### Finding the share of Al replaced by In at which Al4GaSb5 (Imm2) reaches a target volume per atom

The task is set for Al4GaSb5 (Imm2). At which share of Al replaced by In does its volume per atom come to 33.385 Å³, within 0.200 Å³? Calculations with r2SCAN in VASP are used to answer this. Calculations can be carried out at 0, 25, 50, 75 and 100 %, and at no other settings.

The first run is made at 75 %. It gives 32.681 Å³.

This is too low. From one run, the direction is not known. So a second run is made at 25 %. It gives 30.451 Å³.

The last two runs are joined by a straight line. It meets the target at about 91 %. At 100 %, the nearest setting, 33.901 Å³ is found.

The target of 33.385 Å³ is bracketed by 75 % and 100 %. These settings are neighbours, so nothing lies between them. Neither result is within the tolerance. 100 % gives the closest value, 33.901 Å³. The estimate from a straight line between the two is about 89 %.

The table below lists each run from the text above. The order is that in which the runs were made.

| share replaced (%) | volume per atom (Å³) |
|---|---|
| 75 | 32.681 |
| 25 | 30.451 |
| 100 | 33.901 |